# A target maximum atomic spin moment among crystals of space group Cmmm that contain fluorine

The search looks among 9 crystals of space group Cmmm that contain fluorine for one with a maximum atomic spin moment of 3.65 μB, within 0.04 μB. Each candidate is calculated in turn with PBEsol in Quantum ESPRESSO.

Earlier calculations give the volume per atom of each candidate. The table below lists them.

```
candidate  volume per atom (Å³)
CrNF                      10.27
MgCoF4                    11.21
MnNF                      10.28
FeCuF4                    11.74
FeNiF4                    11.45
MnZnCl2F2                 15.88
NaCoF4                    12.80
MgFeF4                    11.46
MnCrN2F2                  11.09
```

The search was guided by earlier results for crystals of space group Cmmm that contain fluorine. In these, the maximum atomic spin moment is mostly larger where the volume per atom is larger.

FeNiF4 is calculated first. Its maximum atomic spin moment comes out as 3.52 μB. The result is below the target. So the next candidate has a larger volume per atom: FeCuF4, at 11.74 Å³. It gives 3.63 μB. The crystal meets the condition. The search took two runs.